# Finding the pressure that sets the change in volume per atom of GaHgSe2 (I4/mcm)

Question: at which pressure does the change in volume per atom of GaHgSe2 (I4/mcm) reach -7.97 %, within 0.90 %? We answer this with PET-MAD-S 1.6 calculations in UPET. The list of possible settings is fixed: 2, 4, 6 and 8 GPa. Runs at other settings are not possible.

Starting point: 8 GPa. This gives -16.61 %. The opening run used one end of the settings. Its value is below what we want. Only the settings on one side can help now. With 6 GPa, the result is -13.92 %.

Drawing a straight line through the last two results gives about 1.6 GPa. The next run is at 2 GPa, the nearest option. The result is -6.28 %. The results at 2 GPa and 6 GPa bracket the target. We try 4 GPa, which lies in between. The result is -10.59 %. None of the available settings hits the target of -7.97 %. It sits between the results for the adjacent settings 2 GPa and 4 GPa. Both are outside the tolerance. Of the two, 2 GPa is closer, with -6.28 %. Linear interpolation reaches the target at about 2.8 GPa.